## Matching a wanted bulk modulus within crystals of space group P4/mmm that contain platinum

The question is which of 12 crystals of space group P4/mmm that contain platinum has a bulk modulus of 169.29 GPa. A tolerance of 4.00 GPa is allowed. Each candidate is calculated one at a time with PET-MAD-S 1.6 in UPET 0.3.1. The mean nearest-neighbour distances below are taken from earlier calculations, one per candidate.

| candidate | mean nearest-neighbour distance (Å) |
|---|---|
| InPt6P | 2.74 |
| CuPt2W | 2.68 |
| Pt5PbSb | 2.80 |
| LaPt2Sn | 3.04 |
| NbPtRu2 | 2.75 |
| Pt5Rh | 2.75 |
| InPt6Bi | 2.85 |
| AgPt | 2.81 |
| Pt5SnPb | 2.81 |
| InPt6As | 2.79 |
| NbPtRh2 | 2.74 |
| ZnPt | 2.66 |

The choice rests on earlier results for crystals of space group P4/mmm that contain platinum. There, a larger mean nearest-neighbour distance mostly comes with a lower bulk modulus.

The first calculation is for Pt5Rh. It yields 221.14 GPa. Too high. The next candidate needs a larger mean nearest-neighbour distance. We take InPt6Bi, at 2.85 Å. The result is 177.26 GPa. The value is too high. We choose LaPt2Sn, whose mean nearest-neighbour distance is larger, at 3.04 Å. It returns 102.13 GPa. Result: no crystal found. According to the rule that guided the search, the mean nearest-neighbour distance should fall between 2.85 Å and 3.04 Å. The untried candidates all lie outside this range. The nearest value came from InPt6Bi, with 177.26 GPa. In total, three runs were made.